Matching a required transverse speed of sound within crystals of two elements

This entry records a search among 11 crystals of two elements for one with a transverse speed of sound of 6.45 km/s, within 0.10 km/s. Candidates are calculated one after another with MEAM, using LAMMPS 22 Jul 2025.

The candidates are listed below with their mean atomic mass, which is already known.

\begin{tabular}{lrr}
\hline
candidate & structure & mean atomic mass (u) \\
\hline
MnCo & CsCl type & 57 \\
Co2Ni & CdI2 type & 59 \\
V4Pd5 & I4/mmm & 82 \\
Ni3Cu4 & C2/m & 61 \\
Fe7Co & Cmmm & 56 \\
SiC & zinc blende & 20 \\
Ni7Pd & P2/m & 65 \\
Cu5Pt & Cmmm & 85 \\
Si5C3 & P-43m & 22 \\
Pd4Mo & I4/m & 104 \\
Al3Co & P-6m2 & 35 \\
\hline
\end{tabular}

Earlier results for crystals of two elements show that those with a higher mean atomic mass mostly have a lower transverse speed of sound, which guides the choice of candidate. First, V4Pd5 is calculated: 2.42 km/s. Since this lies below the target, the next candidate is SiC, with a lower mean atomic mass of 20 u. It gives 6.39 km/s. This is the crystal being sought, so the search ends here.